## Dependence of the lattice parameter b of Mg2Zn3CdO6 (Cm) on share of Zn replaced by Cu

The question is at which share of Zn replaced by Cu the lattice parameter b of Mg2Zn3CdO6 (Cm) comes to 3.355 Å to within 0.003 Å. It is answered by calculations with PBE in VASP 6.6.1. The available settings are limited to 0, 33.3, 66.7 and 100 %, and each run uses one of these.

Run 1, at 100 %, gives 3.397 Å.

The first run used an end setting of the range and its result was too high, so only settings on one side remain. The next is 33.3 %, which gives 3.354 Å.

The result agrees with the target of 3.355 Å to within the tolerance, so the search is complete after two runs.

By interpolation between the runs, the setting for exactly 3.355 Å is about 34.9 %.